This search concerns CeO2 (fluorite) and its minimum direct gap. The target is 2.083 eV, with a tolerance of 0.005 eV. The setting to vary is the biaxial strain in the (111) plane, and the runs use PBEsol in GPAW. Calculations are available only at -2, -1, 0, +1 and +2 %.

A first calculation at 0 % yields 2.053 eV. The result is below the target. A single run gives no direction. So a second run follows at -2 %, and it gives 2.114 eV. A straight line through the last two runs reaches the target at about -1.0 %. The nearest available setting is -1 %. It gives 2.080 eV. This value is close enough to 2.083 eV. The search ends after three runs.